We sought the biaxial strain in the (100) plane at which the volume per atom of Ni3PdSi3Ge (Pm) reached 13.00 Å³ to within 0.01 Å³, using PET-OMat-S calculations in UPET 0.3.1. The available runs covered -2.25, -1.5, -0.75 and 0 % and no other settings.

Starting at 0 %, we obtained 13.27 Å³. The value was too high. Since stretching a crystal usually gives it more volume, the next run used -0.75 %, which gave 13.18 Å³. From a straight line through the last two points, the target lay at about -2.25 %. The run at -2.25 %, the nearest setting, gave 13.01 Å³. This met the target of 13.00 Å³ within the tolerance after three runs in total.